Target Young's modulus in elemental crystals

The question is which of 10 elemental crystals reaches a Young's modulus of 154.69 GPa, with a tolerance of 20.00 GPa. Candidates are calculated individually with rev-vdW-DF2 in CP2K.

For each candidate, the volume per atom from earlier calculations is given below.

```
candidate	structure	volume per atom (Å³)
Rb	bcc	86.97
Au	fcc	17.55
Ge	diamond	24.09
Cu	fcc	11.93
Ir	fcc	14.30
W	bcc	15.93
C	Ia-3	5.65
Si	diamond	20.32
Li	bcc	20.85
Ti	fcc	17.03
```

The candidates are elemental crystals. For such elemental crystals, earlier results link a larger volume per atom with a lower Young's modulus in most cases. The choice relies on this link.

Starting with W, the result is 397.96 GPa.

The value exceeds the target, so the search moves to a larger volume per atom. Li, at 20.85 Å³, gives 13.64 GPa.

On a linear estimate, the target corresponds to a volume per atom of about 19.04 Å³. Among the candidates not yet tried, Si is closest with 20.32 Å³. Its result is 157.00 GPa.

This crystal meets the target, which ends the search.